This entry records a search for the share of Ti replaced by Hf at which Y4Ti3SnO14 (R-3m) attains an effective electron mass of 1.50 mₑ to within 0.02 mₑ, using PBEsol in GPAW. For this question the available runs cover 0, 33.3, 66.7 and 100 % only.

Starting at 33.3 %, the calculation gives 1.46 mₑ.
The value is too low so far, and with a single data point the direction is not yet known. The second run, at 0 %, comes out at 1.51 mₑ.
With this the result falls inside the tolerance, so no further runs are needed.